Selecting from crystals of space group R3m that contain selenium by formation energy

Among 8 crystals of space group R3m that contain selenium, a crystal with a formation energy of -0.49 eV/atom, within 0.01 eV/atom, is sought. Candidates are calculated one after another with PBE+D3(BJ), using ABINIT 10.8.3. Values of the mean nearest-neighbour distance from earlier calculations are available for all candidates and are collected below.

```
candidate  mean nearest-neighbour distance (Å)
InSe                                     2.661
Al2SeS                                   2.382
InSbTeSe2                                2.822
In2SeS                                   2.598
SbAsTe2Se                                2.887
BiSbTeSe2                                2.907
BiSbTe2Se                                3.019
Ga4TeSe2S                                2.466
```

Earlier results show a trend for crystals of space group R3m that contain selenium: those with a larger mean nearest-neighbour distance mostly have a higher formation energy. Candidates are chosen with this in mind.

Beginning with BiSbTe2Se, the calculation yields a formation energy of -0.25 eV/atom.

As the value is too high, a candidate with a smaller mean nearest-neighbour distance is selected, namely InSbTeSe2, with 2.822 Å. Its result is -0.29 eV/atom.

To bring the result down, a candidate with a smaller mean nearest-neighbour distance is needed. The next calculation is for In2SeS, with a mean nearest-neighbour distance of 2.598 Å, and gives -0.53 eV/atom.

The straight line defined by the two most recent results reaches the target at a mean nearest-neighbour distance near 2.635 Å. Accordingly, InSe is calculated next, its mean nearest-neighbour distance of 2.661 Å being the closest among those left. The result is -0.48 eV/atom.

The result matches the target of -0.49 eV/atom within the tolerance, so this crystal is the one sought, found after four runs.